Here I determine the pressure at which WMoO6 (Imma) reaches a lattice parameter c of 7.875 Å, within 0.010 Å, by calculation with PBEsol in GPAW. I can only carry out calculations at 0, 2, 4 and 6 GPa and at no other setting.

My first calculation is at 0 GPa, and the result is 7.984 Å. So far the value is too high. From physics, pressure usually shortens the lattice parameters. I therefore continue with 4 GPa, and the result is 7.852 Å. The target lies between the results at 0 GPa and 4 GPa, so I try 2 GPa, which lies between them. It gives 7.909 Å. No setting meets the tolerance. 2 GPa and 4 GPa are neighbours and bracket the target of 7.875 Å, yet both miss it. I take 4 GPa as the closest, with 7.852 Å, and note that linear interpolation puts the target at about 3.2 GPa.